### Which crystal fits? A target minimum direct gap among crystals that contain gallium

There are 14 crystals that contain gallium to choose from. We look for one with a minimum direct gap of 1.7 eV, within 0.1 eV. The minimum direct gap is calculated with PBEsol+D3(BJ) in GPAW, one candidate at a time. These calculations start from structures relaxed with PBE+D3(BJ). The mean atomic mass is already known for each candidate. The table lists it.

<table>
<tr><th>candidate</th><th>mean atomic mass (u)</th></tr>
<tr><td>GaN (zinc blende)</td><td>41.9</td></tr>
<tr><td>AlGa5N6 (P-6m2)</td><td>38.3</td></tr>
<tr><td>Ga3InTe4 (P3m1)</td><td>104.3</td></tr>
<tr><td>GaN (P6_3mc)</td><td>41.9</td></tr>
<tr><td>GaAlN2 (P-6m2)</td><td>31.2</td></tr>
<tr><td>AlGaIn2Se3S (P3m1)</td><td>74.4</td></tr>
<tr><td>GaS (P6_3/mmc)</td><td>50.9</td></tr>
<tr><td>GaN (rock salt)</td><td>41.9</td></tr>
<tr><td>GaS (R-3m)</td><td>50.9</td></tr>
<tr><td>Ga4Se3S (Pm)</td><td>68.5</td></tr>
<tr><td>GaCuBr4 (P2/m)</td><td>75.5</td></tr>
<tr><td>Ga4PN3 (Imm2)</td><td>44.0</td></tr>
<tr><td>Al2GaBN4 (P-6m2)</td><td>23.8</td></tr>
<tr><td>AlGa4In3S8 (P3m1)</td><td>56.7</td></tr>
</table>

Among crystals that contain gallium, a higher mean atomic mass mostly goes with a smaller minimum direct gap. This is known from earlier results. It guides the choice of candidates. We begin with GaS (P6_3/mmc), which gives 1.5 eV. We are below the target. Next is Ga4PN3, with a lower mean atomic mass of 44.0 u. Its result is 0.3 eV. Here the rule of thumb does not hold. The result for Ga4PN3 went the wrong way. The mean atomic mass is not the only thing that counts. We try further candidates. We are below the target. Next is Al2GaBN4, with a lower mean atomic mass of 23.8 u. Its result is 2.0 eV. A linear estimate from the last two results points to a mean atomic mass near 27.4 u. The closest remaining candidate is GaAlN2 (31.2 u). The result is 2.0 eV. The last result is too high. We therefore try GaN (zinc blende), whose mean atomic mass of 41.9 u is higher. This gives 1.7 eV. The result is close enough to the target. This crystal is the answer.